### Choosing the thickness of a film with (110) faces for ScAg (CsCl type) to reach a set density of states near the Fermi level

The question here is at which thickness of a film with (110) faces the density of states near the Fermi level of ScAg (CsCl type) reaches 1.21 states/eV per atom, within 0.01 states/eV per atom. We answer it with PW91 calculations in VASP. The crystal structures used here had been relaxed beforehand with PBEsol. The available settings for this search are 4.8, 7.2, 9.6 and 12 Å, so the answer has to be taken from these alone.

The first run, at 4.8 Å, gives 1.27 states/eV per atom. The starting setting was at one end of the range, and the value it produced is too high. This leaves only settings on one side to try. We therefore continue with 7.2 Å, which yields 1.21 states/eV per atom. This is within the tolerance of the target, so the search ends here.